### Biaxial strain in the (010) plane and the density of Hf2NiCu (Amm2): locating a target value

Exercise: at which biaxial strain in the (010) plane does the density of Hf2NiCu (Amm2) reach 12.327 g/cm³, within 0.010 g/cm³? We answer this with calculations using WC in SIESTA 5.4.2. A calculation is possible at -0.8, 0, +0.8 and +1.6 %, but at no other setting.

First, a run at 0 %. This gives 12.448 g/cm³. The value so far is too high. We know that stretching a crystal usually lowers its density. So the next setting is +1.6 %, on the side this points to. It gives 12.322 g/cm³. Done. The setting +1.6 % gives 12.322 g/cm³, which meets the target of 12.327 g/cm³. The exact target of 12.327 g/cm³ would lie at about +1.537 %, by interpolation between the runs.